Which of the crystals of space group Pm-3 has the wanted maximum zone-centre phonon frequency without LO shift

Which of 10 crystals of space group Pm-3 has a maximum zone-centre phonon frequency without LO shift of 222.8 cm⁻¹, within 2.0 cm⁻¹? Candidates are calculated one by one with SevenNet-0 in SevenNet 0.13.0. Known from earlier calculations, the mean nearest-neighbour distance values of the candidates are as follows.

```json
[
  {"candidate": "Nb6GaPt", "mean nearest-neighbour distance (Å)": 2.6726},
  {"candidate": "V6SnPb", "mean nearest-neighbour distance (Å)": 2.5493},
  {"candidate": "Zr6ZnCu", "mean nearest-neighbour distance (Å)": 2.8194},
  {"candidate": "AlPtMo6", "mean nearest-neighbour distance (Å)": 2.5595},
  {"candidate": "V6GeSn", "mean nearest-neighbour distance (Å)": 2.3978},
  {"candidate": "Zr6ZnCo", "mean nearest-neighbour distance (Å)": 2.7608},
  {"candidate": "V6SnSb", "mean nearest-neighbour distance (Å)": 2.4891},
  {"candidate": "Zr6ZnPt", "mean nearest-neighbour distance (Å)": 2.8103},
  {"candidate": "Zr6ZnPd", "mean nearest-neighbour distance (Å)": 2.8257},
  {"candidate": "Nb6GaPb", "mean nearest-neighbour distance (Å)": 2.6471}
]
```

Among crystals of space group Pm-3, those with a larger mean nearest-neighbour distance mostly have a lower maximum zone-centre phonon frequency without LO shift, according to earlier results. The choice follows that.

Starting with Nb6GaPb gives 176.2 cm⁻¹. Below target, so V6GeSn is chosen for its smaller mean nearest-neighbour distance of 2.3978 Å. It yields 223.7 cm⁻¹. Done in two runs: this crystal is the one that was looked for.